Here 9 crystals of space group P4/mmm are searched for a mean nearest-neighbour distance of 2.79 Å, within 0.03 Å, with one candidate at a time calculated by r2SCAN in the unnamed plane-wave code. The table below lists the mean atomic mass, already known, for each candidate.

<table>
<tr><th>candidate</th><th>mean atomic mass (u)</th></tr>
<tr><td>Sr2HfTiO6</td><td>49.8</td></tr>
<tr><td>Ti6ZnAlC2</td><td>40.4</td></tr>
<tr><td>NbPtRh2</td><td>123.5</td></tr>
<tr><td>MgNbPt2</td><td>126.8</td></tr>
<tr><td>Fe4Co3Pt</td><td>74.4</td></tr>
<tr><td>Al2PN</td><td>24.7</td></tr>
<tr><td>CuPd2Sn</td><td>98.8</td></tr>
<tr><td>CsRbBr2</td><td>94.5</td></tr>
<tr><td>Ti2SnPbO6</td><td>51.8</td></tr>
</table>

Earlier results for crystals of space group P4/mmm show that those with a higher mean atomic mass mostly have a larger mean nearest-neighbour distance, which guides the choice among these candidates.

The first candidate is Sr2HfTiO6, and its mean nearest-neighbour distance comes out as 2.14 Å. Since the result is too low, the next candidate has a higher mean atomic mass. This is CuPd2Sn, at 98.8 u, and it gives 2.72 Å. Too low a result calls for a higher mean atomic mass, and NbPtRh2, with 123.5 u, gives 2.75 Å. The value falls short, so the choice falls on a higher mean atomic mass: MgNbPt2 (126.8 u) yields 2.78 Å. Since this is within the tolerance of the target value, this crystal is the one that was looked for, found after four runs.